Searching among crystals that contain thallium for a chosen maximum zone-centre phonon frequency without LO shift

Here 8 crystals that contain thallium are screened for a maximum zone-centre phonon frequency without LO shift of 558.05 cm⁻¹, within 10.00 cm⁻¹. The maximum zone-centre phonon frequency without LO shift of each candidate is computed separately with PBE in SIESTA.

The candidates are listed below together with their volume per atom. Each value is taken from earlier calculations.

```
candidate  structure  volume per atom (Å³)
AlTlAsP         P3m1                 26.14
AlTlAsP         Pmm2                 26.06
Tl3Br2Cl       P-6m2                 37.68
TlO4F          F-43m                 17.04
Al2Tl      CdI2 type                 22.20
TiTl2AgF6      Fm-3m                 18.67
TlCuO           Cmme                 20.35
RbTlF4        P4/mbm                 19.66
```

For crystals that contain thallium, earlier results link volume per atom and maximum zone-centre phonon frequency without LO shift. Those with a larger volume per atom mostly have a lower maximum zone-centre phonon frequency without LO shift. This relation guides the choice. The first candidate, Al2Tl, gives 237.86 cm⁻¹. Being below the target, this calls for a candidate with a smaller volume per atom. TlO4F, at 17.04 Å³, gives 599.94 cm⁻¹. A straight line through the last two results puts the target at a volume per atom of about 17.64 Å³. Of the crystals left, TiTl2AgF6 comes nearest (18.67 Å³) and gives 467.96 cm⁻¹. The search closes here without a result. The rule that guided it, applied to the values obtained, calls for a volume per atom from 17.04 Å³ to 18.67 Å³. No untried candidate lies in that range. Of the crystals computed, TlO4F came closest, with 599.94 cm⁻¹.